The task is to find the strain along [001] under uniaxial stress that brings the band gap of SnH5CI3N2 (Amm2) to 0.94 eV, within 0.01 eV. Each run is a PBE calculation in VASP 6.6.1. Runs are available only at -2.4, -1.2, 0, +1.2 and +2.4 %.

At 0 %, the first run yields 0.88 eV.

The value lies below the target. One point does not fix the direction. So we try −1.2 % next, which gives 0.81 eV.

The last two runs define a straight line. That line hits the target at roughly +1.0 %. The run at +1.2 %, the nearest setting, gives 0.94 eV.

This meets the target within the tolerance. The search took three runs.